# Selecting a crystal by maximum zone-centre phonon frequency without LO shift from crystals of two elements

Among 12 crystals of two elements, one with a maximum zone-centre phonon frequency without LO shift of 273.2 cm⁻¹, within 6.0 cm⁻¹, was sought by calculating candidates in sequence with UPET and PET-OMat-S. The mean atomic mass of each candidate is already known and is listed below.

| candidate | structure | mean atomic mass (u) |
|---|---|---|
| HfAg3 | Cu3Au type | 126 |
| FeNi4 | C2/m | 58 |
| TaAs2 | P6_222 | 110 |
| SrLi2 | cubic Laves | 34 |
| AgMo3 | P4/mmm | 99 |
| Ni2Ag3 | C2/m | 88 |
| AlNi3 | Cu3Au type | 51 |
| NbAl5 | R-3c | 38 |
| Pt3N | P6_322 | 150 |
| Fe4Ni | I4/m | 56 |
| Cu3Ir | C2/m | 96 |
| CeB6 | Pm-3m | 29 |

In earlier results for crystals of two elements, those with a higher mean atomic mass mostly had a lower maximum zone-centre phonon frequency without LO shift. I relied on this when choosing the next candidate.

I began with HfAg3, which gave 124.0 cm⁻¹. To bring the value up, I chose TaAs2, whose mean atomic mass is lower at 110 u. Its result was 206.9 cm⁻¹. I estimated the required mean atomic mass at about 97 u with a straight line through the last two points. Cu3Ir, at 96 u, was the closest match left and gave 242.5 cm⁻¹. From the last two results, a linear estimate pointed to a mean atomic mass of about 84 u. Among the remaining candidates, Ni2Ag3 was closest, with 88 u, and its result was 236.1 cm⁻¹. Against expectation, Ni2Ag3 moved the value away from the target, and the mean atomic mass is therefore not the whole story. As the result was below the target, the next candidate needed a lower mean atomic mass. FeNi4, with 58 u, gave 273.4 cm⁻¹. This crystal is the one that was sought, and the search ended after five runs.